Here the task is to tune the biaxial strain in the (0001) plane until the mean nearest-neighbour distance of Hf5C4N (R-3m) is 2.272 Å, within 0.002 Å. The runs are done with PBEsol in VASP. The settings you can choose from are 0, +1.2, +2.4 and +3.6 %, and nothing in between can be run.

At +2.4 %, the first calculation gives 2.295 Å. The current value is too high. We know that stretching a crystal usually moves its atoms apart. That points to 0 % as the next setting, and it gives 2.271 Å. The result is within the tolerance, and the search is finished after two runs.